**Tuning the lattice parameter b of Sn2SeS (Pmn2_1) through the pressure**

The question for Sn2SeS (Pmn2_1) is this: at which pressure does its lattice parameter b come to 11.138 Å, within 0.030 Å? Calculations with r2SCAN+rVV10 in the unnamed code will tell us. We should keep in mind that runs are possible only at 0, 2, 4 and 6 GPa.

At 0 GPa, the first calculation gives a value of 11.386 Å. So far the result is too high. Physics tells us that pressure usually shortens the lattice parameters, and following that hint we move to 4 GPa, where the value comes out at 11.059 Å. Because the target sits between the results at 0 GPa and 4 GPa, we next try 2 GPa, between those settings, and find 11.188 Å. Between the neighbouring settings 2 GPa and 4 GPa the result passes through the target of 11.138 Å, but neither of them lands within the tolerance. The best we can offer is 2 GPa, at 11.188 Å. A straight line through the two results suggests that the target corresponds to roughly 2.8 GPa.